The task is to find, among 11 bismuth-doped crystals, one with a maximum gap near the Fermi level of 1.59 eV, within 0.07 eV. Candidates are calculated one after another with r2SCAN+rVV10 in the unnamed code.

Earlier calculations provide the change in volume per atom of all candidates, listed here.

```
candidate  crystal structure                      defect  change in volume (%)
WMoTe4                 P-6m2  Bi-doped, cell of 24 atoms                   0.2
MgVO3                   Cmcm  Bi-doped, cell of 40 atoms                  -1.1
WMoSe2S2               P-6m2  Bi-doped, cell of 24 atoms                   3.4
ZnGa2O4               spinel  Bi-doped, cell of 28 atoms                   6.7
PtS2               CdI2 type  Bi-doped, cell of 27 atoms                   5.5
SiN2                    Pa-3  Bi-doped, cell of 48 atoms                   4.8
Sb2Te2Se                R-3m  Bi-doped, cell of 35 atoms                   0.5
Si                      Cmcm  Bi-doped, cell of 60 atoms                   1.1
Ge7SnSe8                  Cm  Bi-doped, cell of 32 atoms                   0.8
ZnO                 wurtzite  Bi-doped, cell of 48 atoms                   2.9
CaTiGeO5                C2/c  Bi-doped, cell of 32 atoms                   2.3
```

Among bismuth-doped crystals, a larger change in volume per atom has mostly gone with a larger maximum gap near the Fermi level in earlier results. This guides which candidate to try next.

1. We start with Bi-doped WMoTe4, which gives 0.67 eV.
2. Since the result is below the target, the next candidate should have a larger change in volume per atom. We choose Bi-doped ZnO (2.9 %), which gives 1.62 eV.

This crystal therefore meets the target of 1.59 eV, and the search is complete.